Here the question is which of 15 crystals that contain oxygen reaches a bulk modulus of 39 GPa within 8 GPa, answered by calculating one candidate at a time with SevenNet-0 in SevenNet.

Each candidate's volume per atom has been obtained in earlier calculations. The values are summarised in the following table.

| candidate | structure | volume per atom (Å³) |
|---|---|---|
| LaYAl2O6 | P-3m1 | 12.9 |
| MgTaO3 | cubic perovskite | 12.8 |
| HfSi2SnO8 | Immm | 10.2 |
| BaCuO3 | P6_3/mmc | 14.1 |
| AlRuBi2O6 | P4/mmm | 11.9 |
| TiTaNbO6 | C2/m | 11.8 |
| Ca2TiMnO6 | Fm-3m | 11.3 |
| Si2P2O | Cmc2_1 | 19.1 |
| CaHgC2O6 | R-3 | 12.8 |
| TiGe2O6 | C2 | 16.4 |
| Sc2TiSiO7 | Cm | 12.6 |
| WGeO5 | Pmc2_1 | 14.9 |
| MoSiO4 | Cmmm | 9.8 |
| Al4SnO8 | C2/m | 10.9 |
| Ba3RuSn2O9 | P-3m1 | 14.4 |

Earlier results for crystals that contain oxygen show that those with a larger volume per atom mostly have a lower bulk modulus. This trend guided the choice of candidates. The search opens with Si2P2O, whose bulk modulus comes out at 29 GPa. Since the value falls short, a candidate with a smaller volume per atom comes next. That is TiGe2O6 (16.4 Å³), which gives 21 GPa. Contrary to the rule of thumb, the value for TiGe2O6 lies further from the target, which indicates that the volume per atom alone does not decide the outcome. Since the value falls short, a candidate with a smaller volume per atom comes next. That is WGeO5 (14.9 Å³), which gives 34 GPa. The search thus ends with this crystal, which meets the target within the tolerance.